# Target band gap within crystals of space group C2/c

Which of 15 crystals of space group C2/c has a band gap of 2.758 eV within 0.100 eV? Band gap is calculated one candidate at a time with LDA in Quantum ESPRESSO 7.5.

From previous calculations, the candidates have the following mean nearest-neighbour distances:

```
candidate  mean nearest-neighbour distance (Å)
LaNbO4                                    1.97
Rb2Cr2O7                                  1.83
RhRu2                                     2.62
NbAlO4                                    1.84
NiAs2                                     2.27
BaSe2                                     2.69
IrRu2                                     2.63
Ni4B3                                     1.95
AgSe                                      2.53
CaCdSi2O6                                 1.73
PdAs2                                     2.41
YNbO4                                     1.94
MgSiO3                                    1.69
CoRu2                                     2.52
Li2CuO2                                   1.87
```

Among crystals of space group C2/c, those with a larger mean nearest-neighbour distance have mostly had a smaller band gap in earlier results, which guides the search.

Candidate 1 is PdAs2, with a band gap of 0.315 eV.

Since the target is undershot, the next candidate is Li2CuO2, whose mean nearest-neighbour distance is smaller at 1.87 Å, and it returns 0.000 eV.

Against the rule of thumb, the result for Li2CuO2 moved away from the target. Mean nearest-neighbour distance alone does not decide it. Search continues. Since the target is undershot, the next candidate is MgSiO3, whose mean nearest-neighbour distance is smaller at 1.69 Å, and it returns 4.720 eV.

Linear estimate for mean nearest-neighbour distance: about 1.76 Å. Next CaCdSi2O6, the nearest remaining at 1.73 Å: 3.642 eV.

The result is too high, which points to a larger mean nearest-neighbour distance. The next candidate is therefore NbAlO4, with a mean nearest-neighbour distance of 1.84 Å, and it gives 2.641 eV.

The last two results, joined linearly, point to a mean nearest-neighbour distance of about 1.83 Å. Of those left, Rb2Cr2O7 is closest (1.83 Å). Result 2.721 eV.

Match found after six runs: this crystal meets 2.758 eV within tolerance.